The volume per atom of ZrSeS (C2/m) depends on the strain along [010] under uniaxial stress, and the task is to find the setting at which it equals 23.273 Å³ within 0.020 Å³. All calculations use PBE+D3(BJ) in the unnamed code. The calculations are possible at the settings -0.75, 0, +0.75 and +1.5 % and at no others.

Starting at 0 %, the calculation returns 23.160 Å³. Stretching a crystal usually gives it more volume, as is known from physics. With the current value too low, this fixes the side on which the next setting lies, and +1.5 % was therefore run. Its result was 23.381 Å³.

A straight line through the last two results reaches the target at about +0.77 %. The nearest available setting is +0.75 %, which gives 23.273 Å³. The value now agrees with the target of 23.273 Å³ within the tolerance, and the search is complete after three runs.

Each of the runs mentioned above is listed in the table that follows, in the order of calculation.

```
strain (%)	volume per atom (Å³)
0	23.160
1.5	23.381
0.75	23.273
```